For Te (Pm-3m), the volume per atom is to be brought to 32.210 Å³, within 0.007 Å³, by varying the strain along [110] under uniaxial stress. Calculations with r2SCAN in VASP supply the values. Results can be obtained at -3, -2, -1 and 0 %, but not at intermediate settings.

Run one is made at 0 % and gives 32.359 Å³. It is established that stretching a crystal usually gives it more volume. With the value so far too high, the search continues at −1 %. The result is 32.317 Å³. A straight line through the last two runs reaches the target at about −3.5 %. The nearest available setting is −3 %, which gives 32.214 Å³. With the target at 32.210 Å³, the result falls within the tolerance. The search therefore stops.

Below, the same runs appear in tabular form, earliest first.

| strain (%) | volume per atom (Å³) |
|---|---|
| 0 | 32.359 |
| −1 | 32.317 |
| −3 | 32.214 |